Locating the strain along [100] under uniaxial stress at which Rb4SiO4 (P-1) attains a given band gap

Using PBEsol in GPAW 26.7.0, we determined the strain along [100] under uniaxial stress required for the band gap of Rb4SiO4 (P-1) to equal 2.81 eV within 0.01 eV. Runs are available at -3, -2, -1 and 0 % and at no other settings.

At 0 %, the initial run gave a value of 2.73 eV. An extreme setting was used for the first run, and its value fell short of the target. The remaining candidates therefore all lay to one side of it. Moving to -1 % gave 2.75 eV. The change was in the correct direction but insufficient, and we therefore proceeded to -3 %, which yielded 2.81 eV. With this value inside the tolerance, the search was concluded.